Aim: find the pressure at which Rb2S (antifluorite) has a lattice parameter a of 7.544 Å, within 0.030 Å. The runs use revPBE+D3(BJ) in CP2K. We can run at 0, 2, 4, 6 and 8 GPa and at no other settings.

The first run, at 0 GPa, gives 7.793 Å. 2 GPa was chosen next because pressure usually shortens the lattice parameters and the last value was too high. It comes out at 7.542 Å. That is near enough to 7.544 Å. Search finished after two runs. For the record, interpolation gives about 1.98 GPa as the setting for exactly 7.544 Å.